### Data on MgAlGaO4 (R3m): lattice parameter c versus pressure

The search described below seeks the pressure at which MgAlGaO4 (R3m) has a lattice parameter c of 25.1123 Å, within 0.0300 Å, with every run done with PET-OMat-S in UPET 0.3.1. Runs are available at 0, 3, 6 and 9 GPa and at no other settings, which means the setting in question can only be one of these.

At 0 GPa, the first value obtained is 25.6162 Å. It is known that pressure usually shortens the lattice parameters. With the current value too high, this pointed the search toward 3 GPa, and the run there gave 25.4361 Å. Drawing a straight line through the two most recent points puts the target at roughly 8.4 GPa, and the run at 9 GPa, the nearest available setting, yields 25.1110 Å. The result is within the tolerance of the target, which concludes the search.